The aim is to find the strain along [001] under uniaxial stress at which the maximum atomic spin moment of Li2TiNiS4 (P2/m) reaches 0.37 μB, within 0.01 μB. Calculations with PBEsol in SIESTA 5.4.2 are used to answer this. Because the runs were restricted to -2, -1, 0, +1 and +2 %, intermediate settings are not considered here.

For the first run, at 0 %, the value obtained is 0.31 μB. With the result below the target and no direction yet known, a second run at −2 % is needed. It gives 0.54 μB. Between −2 % and 0 % the value passes the target, so the calculation continues at −1 %, giving 0.37 μB. That value is acceptable, and the search is complete.